Finding a crystal with a chosen net spin moment per atom among films that contain vanadium

We have 11 films that contain vanadium. We want one with a net spin moment per atom of 0.452 μB, give or take 0.010 μB. Each candidate is calculated in turn, using r2SCAN in VASP 6.6.1. A note on structures. These were relaxed with PBEsol before the calculations here.

Each candidate's density of states near the Fermi level is known from earlier calculations. The table lists them.

| candidate | crystal structure | film | DOS within 0.2 eV of the Fermi level (states/eV per atom) |
|---|---|---|---|
| VAlO3(0001) | R-3 | 18.2 Å | 0.414 |
| VGe2(0001) | P6_222 | 10.9 Å | 0.572 |
| V2CoSe4(010) | C2/m | 5.0 Å | 0.291 |
| VAl3(100) | I4/mmm | 3.7 Å | 0.599 |
| Zr2VN3(010) | Immm | 8.9 Å | 0.364 |
| V3CoRu2(110) | – | 13 Å, Co at the surface | 1.003 |
| NbVO4(010) | Pmma | 7.8 Å | 0.339 |
| Ti2V2CN(100) | C2/m | 10.2 Å | 0.578 |
| TiVO4(100) | Cmmm | 9.7 Å | 0.198 |
| Zr2VCN2(010) | Imm2 | 6.7 Å | 0.221 |
| Nb3V2Rh5(101) | – | 11 Å, V at the surface | 0.773 |

We can use a trend seen in films that contain vanadium. Those with a higher density of states near the Fermi level mostly have a larger net spin moment per atom. We begin with Zr2VN3(010). Its calculated net spin moment per atom is 0.283 μB. Since the value is too low, a crystal with a higher density of states near the Fermi level is chosen next. This is VAl3(100), with 0.599 states/eV per atom, and it gives 0.455 μB. Target met. The result for VAl3(100) is 0.455 μB. The search took two runs in all.